## The minimum direct gap of crystals of space group Pm and a search for a target value

Which of 13 crystals of space group Pm has a minimum direct gap of 1.628 eV, within 0.070 eV? Calculations in the unnamed plane-wave code with PBEsol answer this, one candidate after another. We already have the formation energy of each candidate from earlier calculations. The values are as follows.

| candidate | formation energy (eV/atom) |
|---|---|
| Si7PbC8 | 0.041 |
| Ga2AsP | −0.355 |
| Li2SeC2SN2 | −0.267 |
| CrAg6GeS8 | −0.233 |
| GeSn2N4 | 0.141 |
| TiSi2Ge3N8 | −0.684 |
| Al2GaInN4 | −0.816 |
| HfGeSn2O8 | −2.092 |
| Mg3CdO4 | −2.228 |
| TaVO5 | −2.524 |
| ZrSi2Ge3N8 | −0.646 |
| Bi4Te3Se3 | −0.254 |
| HfSi2Ge3N8 | −0.666 |

For crystals of space group Pm, earlier results link formation energy and minimum direct gap. When the formation energy is higher, the minimum direct gap is mostly smaller. This guides the search. HfGeSn2O8 is the first candidate. It gives a minimum direct gap of 2.149 eV. This result is too high. A crystal with a higher formation energy is tried next. That is Al2GaInN4, with a formation energy of −0.816 eV/atom. It gives 1.636 eV. This is within the tolerance of the target. This crystal is the one we were looking for.